## Finding a crystal with a chosen transverse speed of sound among crystals that contain titanium

The task is to find, among 13 crystals that contain titanium, one whose transverse speed of sound is 3.42 km/s to within 0.10 km/s. Each candidate is calculated in turn with PET-OMat-S in UPET 0.3.1. We start from known values. The volume per atom of each candidate has been calculated before, and the table shows the results.

| candidate | volume per atom (Å³) |
|---|---|
| TiTaSi2 (Pmm2) | 15.42 |
| TiTaNbMo3 (Cmm2) | 16.61 |
| TiCrN2 (Imma) | 9.19 |
| Ti2VCN2 (Immm) | 9.49 |
| TiCr4C5 (R-3m) | 8.77 |
| Ti2MnFe (P4/mmm) | 13.07 |
| Hf5TiCr2N8 (I4/mmm) | 10.90 |
| HfTiV2Si4 (Pm) | 14.62 |
| TiCrCN (Pmmm) | 9.51 |
| ZrTiNbN3 (P3m1) | 10.91 |
| ZrTi3Co4Sb4 (P-43m) | 17.54 |
| TiAl2Co (R-3m) | 14.51 |
| TiCoNi2Si4 (Pm) | 12.85 |

For crystals that contain titanium, earlier results suggest that the transverse speed of sound tends to be lower when the volume per atom is larger. We let this guide the search.

For the first candidate, TiTaNbMo3, we obtain a transverse speed of sound of 2.17 km/s.

Too low. We therefore choose Ti2MnFe, whose volume per atom is smaller (13.07 Å³), and find 3.36 km/s.

We have found the crystal we were looking for, which ends the search.